The question is at which share of Rh replaced by Ag the volume per atom of Rh (fcc) reaches 13.892 Å³, within 0.100 Å³. Calculations with PBEsol in VASP 6.6.1 answer it. The calculations cover only the settings 0, 25, 50, 75 and 100 %.

The search starts at 75 %. This gives 15.778 Å³. The value is too high. The direction is not yet known. A second run at 100 % gives 16.620 Å³. A linear estimate from the last two runs puts the target near 19 %. The closest available setting is 25 %, which gives 14.237 Å³. The target is not yet reached, though the step went the right way. The next run at 0 % gives 13.493 Å³. The best available setting is 25 %, with 14.237 Å³. It is not within the tolerance of the target, 13.892 Å³. The target falls between the results of the neighbouring settings 0 % and 25 %. Interpolating linearly between them gives about 13 %.